## Screening arsenic-doped crystals by change in volume per atom

Our aim was to identify, among 12 arsenic-doped crystals, a crystal with a change in volume per atom of 1.58 % to within 0.10 %. Each candidate's change in volume per atom was calculated in turn with MACE-MPA-0+D3(BJ) in MACE.

As a starting point, the distance to the site's neighbours of each candidate, obtained in earlier calculations, is given in the table below.

| candidate | crystal structure | defect | mean distance to neighbours (Å) |
|---|---|---|---|
| Cd3TeSe2 | P3m1 | As-doped, cell of 54 atoms | 2.5848 |
| SiSnS4 | P-4m2 | As-doped, cell of 24 atoms | 2.3743 |
| ZrTiSe2S2 | P3m1 | As-doped, cell of 24 atoms | 2.5284 |
| WMo3Se3S5 | Pm | As-doped, cell of 24 atoms | 2.5423 |
| CuBiSCl2 | Cmcm | As-doped, cell of 30 atoms | 2.3142 |
| MoTeS | P-3m1 | As-doped, cell of 24 atoms | 2.5628 |
| ZrTiSeS3 | P3m1 | As-doped, cell of 24 atoms | 2.5333 |
| Sn4SeS7 | Pm | As-doped, cell of 24 atoms | 2.6882 |
| MgS | P6_3mc | As-doped, cell of 48 atoms | 2.5263 |
| ZrHfSeS3 | P3m1 | As-doped, cell of 36 atoms | 2.6830 |
| W3MoSe8 | P-6m2 | As-doped, cell of 36 atoms | 2.5405 |
| C | P6_3/mmc | As-doped, cell of 72 atoms | 1.7899 |

For arsenic-doped crystals, previous results indicate that the change in volume per atom tends to be smaller where the distance to the site's neighbours is larger, and the choice of the next candidate followed this trend.

We began with As-doped Cd3TeSe2 and obtained a change in volume per atom of 0.09 %. That was lower than wanted, so the search continued with As-doped CuBiSCl2, which has a smaller distance to the site's neighbours at 2.3142 Å. Its result was 2.04 %. A linear estimate from the latest two points places the target at a distance to the site's neighbours of about 2.3780 Å, and As-doped SiSnS4, whose distance to the site's neighbours of 2.3743 Å is closest among those left, gave 1.57 %. This is the crystal that was sought, so the search ended here after three runs.